At what share of Se replaced by S does the band gap of CdSe (wurtzite) reach 0.57 eV, within 0.01 eV? Calculations with PBEsol in GPAW 26.7.0 answer this. Only a limited set of settings is available. It consists of 0, 25, 50, 75 and 100 %.

Run one is at 100 %. It yields 1.08 eV.

Because the first run sat at the end of the range and came out too high, only one side can be searched. 50 % is tried next. It yields 0.74 eV.

Draw a straight line through the last two results. It hits the target at about 25 %. We run the nearest setting, 25 %, and get 0.61 eV.

The change helped, but the target is not reached yet. Next is 0 %, further along. It gives 0.54 eV.

No setting meets the tolerance. The target of 0.57 eV lies between the results for 0 % and 25 %, which are neighbours. Neither is close enough. The closest is 0 %, with 0.54 eV. A straight line between the two results reaches the target at about 11 %.